Among 8 crystals with the half-Heusler structure, we looked for one with a net spin moment per atom of 1.01 μB, within 0.01 μB. The net spin moment per atom was calculated with PBEsol in GPAW, candidate by candidate. We did not relax the structures here. That had been done earlier with PBE. The density of states near the Fermi level of every candidate was already known from earlier calculations. Here they are.

```
candidate,DOS within 0.2 eV of the Fermi level (states/eV per atom)
HfCoSi,1.715
MnCoSb,0.582
MnPtAs,0.284
MnPdSb,0.308
MnPtSb,0.308
MnPtSn,0.651
MnNiSb,0.253
HfVSi,1.266
```

Among crystals with the half-Heusler structure, a higher density of states near the Fermi level had mostly gone with a smaller net spin moment per atom in earlier results. We used this to choose. The first candidate was HfCoSi. Its net spin moment per atom came out as 0.11 μB. The result was below the target. We chose MnCoSb, whose density of states near the Fermi level was lower at 0.582 states/eV per atom. It gave 1.01 μB. This crystal met the target of 1.01 μB. The search ended.